Finding the pressure at which ZrRu3N4 (Cmmm) reached the density we wanted

What we set out to find was the pressure that brought the density of ZrRu3N4 (Cmmm) to 9.418 g/cm³ within 0.020 g/cm³, using r2SCAN calculations in VASP. Only the settings 0, 3, 6 and 12 GPa are admissible for the calculations.

We opened with a run at 3 GPa. It returned 9.177 g/cm³.

Since pressure raises the density, and our value was too low, we went to 12 GPa next. It came out at 9.423 g/cm³.

This was close enough to 9.418 g/cm³, so no further runs were needed.

By interpolation between the runs, the setting for exactly 9.418 g/cm³ was about 11.82 GPa.